Searching among crystals that contain zirconium for a chosen Young's modulus

The task is to find which of 13 crystals that contain zirconium has a Young's modulus of 214.38 GPa, give or take 10.00 GPa. Each candidate is calculated in turn with PET-OMAD-S, using UPET.

The starting point is the formation energy of each candidate, which earlier calculations have already supplied:

| candidate | formation energy (eV/atom) |
|---|---|
| ZrHfTi2Si3Ge (Pm) | −0.8488 |
| ZrTaV4 (I2_12_12_1) | −0.0132 |
| Zr6PC2N (R3) | −1.0375 |
| Zr2VCN2 (I4mm) | −1.2948 |
| Zr2VN3 (P-3m1) | −1.6450 |
| ZrHf2CN2 (Imm2) | −1.6949 |
| ZrHfTi2Si4 (Pmmm) | −0.5730 |
| ZrTa2MoSi8 (C222) | −0.5735 |
| ZrTa2N3 (P-62m) | −1.4360 |
| ZrAlC2 (P4/mmm) | −0.0194 |
| ZrMoTe8 (P422) | −0.3646 |
| MgZrGaRu (F-43m) | −0.3335 |
| Zr3HfN4 (Pm-3m) | −1.9655 |

The choice of candidates is guided by what earlier results show for crystals that contain zirconium: a higher formation energy usually comes with a lower Young's modulus. For ZrTaV4, tried first, the Young's modulus is 65.55 GPa. The last result lies below the target, which calls for a lower formation energy. The candidate ZrHfTi2Si3Ge, at −0.8488 eV/atom, yields 214.73 GPa. The target of 214.38 GPa has now been reached closely enough, and this crystal ends the search after two runs.